Setting the maximum zone-centre phonon frequency without LO shift of Si (diamond) by means of biaxial strain in the (111) plane

Runs with LDA in GPAW 26.7.0 are used to find the biaxial strain in the (111) plane at which Si (diamond) reaches a maximum zone-centre phonon frequency without LO shift of 522.78 cm⁻¹. A deviation of up to 1.00 cm⁻¹ is accepted. Calculations are available only at -2, -1, 0, +1 and +2 %.

The starting point is 0 %. There the value is 513.57 cm⁻¹. The target is higher than this. To learn which way to go, a second run is made at +1 %. It yields 509.33 cm⁻¹. By a straight line through the last two results, the target lies at about -2.2 %. Of the available settings, -2 % is nearest. It yields 531.45 cm⁻¹. A straight line through the last two runs reaches the target at about -0.8 %. The nearest available setting is -1 %. It gives 522.89 cm⁻¹. The target of 522.78 cm⁻¹ is reached within the tolerance. The search ends after four runs.